Question: at which biaxial strain in the (100) plane does the minimum direct gap of SnO2 (I4_1/amd) reach 1.92 eV, within 0.03 eV? Calculations with PBE in GPAW answer it. The calculations use structures relaxed beforehand with PBEsol. Runs are available only at -4.5, -3, -1.5 and 0 %.

Run 1 at 0 % gives 1.73 eV. First run: extreme setting, value too low. Remaining settings lie on one side. Run at -3 % gives 2.10 eV. A straight line through the last two runs reaches the target at about -1.5 %. The nearest setting available is -1.5 %. It gives 1.91 eV. This is within the tolerance. The search ends.